**Selecting the biaxial strain in the (001) plane for a given in-plane stress in Mg3BN3 (P4/mmm)**

This section seeks the biaxial strain in the (001) plane for which Mg3BN3 (P4/mmm) attains an in-plane stress of 2.95 GPa, allowing a deviation of 0.60 GPa. The in-plane stress is calculated with LDA using Quantum ESPRESSO 7.5. Runs were possible at -2, -1, +1 and +2 % only, and the discussion below is confined to these settings.

Beginning at +2 %, the first run returns 5.47 GPa. At -1 %, the calculation gives -3.21 GPa. This setting was selected because the preceding value was too high and because more stretching needs more tensile stress.

Linear estimation from the two latest runs suggests a setting of about +1.1 %. The nearest available choice, +1 %, is calculated next and yields 2.89 GPa. This lies within the tolerance, and the search therefore ends after three runs.